Which share of Sn replaced by Ga gives SiSn (Cm) the wanted density of states near the Fermi level

Runs with r2SCAN in the unnamed plane-wave code determine at which share of Sn replaced by Ga the density of states near the Fermi level of SiSn (Cm) equals 0.226 states/eV per atom, within 0.008 states/eV per atom. Only the settings 0, 6.25, 12.5 and 25 % are available for runs.

At 0 %, the first calculation yields 0.065 states/eV per atom.

An extreme setting gives the first value, and that value is too low. The search therefore continues on the one remaining side with 12.5 %, which returns 0.148 states/eV per atom.

The last two runs, joined by a straight line, point to roughly 24.2 %. At 25 %, the nearest available setting, the result is 0.226 states/eV per atom.

That is within the tolerance, which ends the search after three runs.